Finding the biaxial strain in the (0001) plane that gives BaAlSi (P-6m2) a set volume per atom

For BaAlSi (P-6m2), the biaxial strain in the (0001) plane that gives a volume per atom of 27.520 Å³, within 0.040 Å³, is sought with r2SCAN calculations in GPAW 26.7.0. Only the settings -1.5, -1, -0.5 and 0 % are available for runs.

Starting at -1 % gives 27.608 Å³. It is known that stretching a crystal usually gives it more volume. With the current value too high, the next setting is -1.5 %, giving 27.399 Å³. No setting meets the target of 27.520 Å³. It lies between the results of the neighbouring settings -1.5 % and -1 %, but neither is within tolerance. The closest is -1 %, at 27.608 Å³. A straight line between the two results reaches the target at about -1.21 %.